Problem: which of 9 crystals that contain aluminium has a minimum direct gap of 1.13 eV, within 0.10 eV? The minimum direct gap is calculated with LDA in GPAW 26.7.0, one candidate at a time. The crystal structures were relaxed beforehand with another method, r2SCAN.

For all candidates, the mean atomic mass is given below:

```
candidate            mean atomic mass (u)
AlIn2AsP2 (P3m1)                    65.58
AlBN2 (Pmn2_1)                      16.45
TaAlO4 (I4_1md)                     45.32
Al2GaN3 (C222)                      27.62
YAlN2 (P3m1)                        35.98
Al2SiGeO7 (Cm)                      24.24
ZnAlAsS (R3m)                       49.84
Y2AlBN4 (Cm)                        33.95
AlGa2Sb2As (C222_1)                 80.81
```

To choose the next candidate, use the trend seen earlier for crystals that contain aluminium: those with a higher mean atomic mass mostly have a smaller minimum direct gap. The search begins with AlGa2Sb2As, which gives 0.25 eV. Since the value is too low, the search moves to a lower mean atomic mass. The choice is ZnAlAsS (49.84 u), which gives 1.10 eV. Here the crystal meets the target of 1.13 eV, and no further candidates need checking.